The question is at which biaxial strain in its plane the film height of Bi2Te3 (single layer) reaches 7.480 Å, within 0.008 Å. We answer it with PBEsol calculations in VASP 6.6.1. The available runs are at -1, -0.5, 0, +0.5 and +1 % only.

We start at -0.5 % and get 7.546 Å.

That is too high. One run does not tell us which way to go, so we try 0 % next and get 7.506 Å.

Fit a straight line to the last two results and the target lands at roughly +0.32 %. At +0.5 %, the nearest setting, we get 7.465 Å.

The target 7.480 Å falls between the results for 0 % and +0.5 %, which sit next to each other in the list of settings. Both miss the tolerance. The best we can do is +0.5 %, with 7.465 Å. Interpolating linearly, the target would be hit at about +0.32 %.